The question addressed here is at which share of Nb replaced by Zn the lattice parameter a of NbN (WC type) reaches 2.9568 Å, within 0.0004 Å, and it is answered by r2SCAN calculations in VASP. Calculations are available only at 0, 5.56, 12.5 and 25 %, so the answer can be given only in terms of these settings.

A first calculation at 0 % gives a value of 2.9526 Å. The opening run used a setting at the limit of the range, and its value turned out to be too low. This left only one side of the range open, so the search moved on to 12.5 %, where the value was 2.9597 Å. A linear estimate based on the last two runs puts the target near 7.4 %. Since the closest setting available is 5.56 %, the run is made there, with a result of 2.9568 Å. No further calculation is required, as this result already lies within the tolerance.